We want to find the biaxial strain in the (11-20) plane at which Rb5CuSe3 (P-62m) has a minimum direct gap of 0.36 eV, within 0.01 eV. The runs are done with PBEsol, using VASP 6.6.1. The geometry of each crystal comes from an earlier relaxation with PBE. It is worth stating the constraint explicitly: the only settings available for runs are 0, +1, +2 and +3 %.

We begin at 0 % and obtain 0.43 eV.

With the first run at one end of the range and its value too high, there is only one direction left to search. +1 % comes next and yields 0.40 eV.

Treating the last two runs as lying on a straight line, the target falls at about +2.3 %. At +2 %, the nearest available setting, we find 0.36 eV.

That meets the tolerance, and we can stop after three runs.